Finding the biaxial strain in the (0001) plane at which MgSiN2 (R3m) reaches a set mean nearest-neighbour distance

Search over biaxial strain in the (0001) plane for MgSiN2 (R3m). Target mean nearest-neighbour distance: 1.82 Å within 0.01 Å. Each run is a PBE calculation in VASP 6.6.1. Calculations can be done for -3, -1.5, 0, +1.5 and +3 % and for no other settings.

Starting point: 0 %. Result: 1.79 Å. The result is too low. From physics, stretching a crystal usually moves its atoms apart. That points to +3 % as the next setting. +3 % gives 1.82 Å. The value is within the tolerance. The target was 1.82 Å. Runs made: two runs.